Among 9 crystals of space group P4_12_12, we look for a band gap of 3.20 eV with a tolerance of 0.20 eV. The band gap of each candidate is calculated with PBE in VASP 6.6.1, one at a time. The table below lists the volume per atom for each candidate. These values come from earlier calculations.

| candidate | volume per atom (Å³) |
|---|---|
| BaPt2Se3 | 27.9 |
| BaPt2Te3 | 33.6 |
| LiGaO2 | 11.6 |
| TeO2 | 15.7 |
| CO2 | 7.8 |
| SeO2 | 16.2 |
| SiO2 | 15.4 |
| LiAlO2 | 10.7 |
| SnF2 | 19.4 |

Among crystals of space group P4_12_12, a larger volume per atom mostly goes with a smaller band gap, as earlier results show. We use this to choose among the candidates.

Candidate 1 is SiO2, with a calculated band gap of 5.50 eV.

Too high. Following the rule of thumb, we pick BaPt2Se3, with a larger volume per atom of 27.9 Å³. The result is 0.74 eV.

Linear estimate: a volume per atom of about 21.4 Å³. Nearest candidate left: SnF2, with 19.4 Å³. Result: 3.29 eV.

This crystal meets the target of 3.20 eV within the tolerance. The search ends here, after three runs.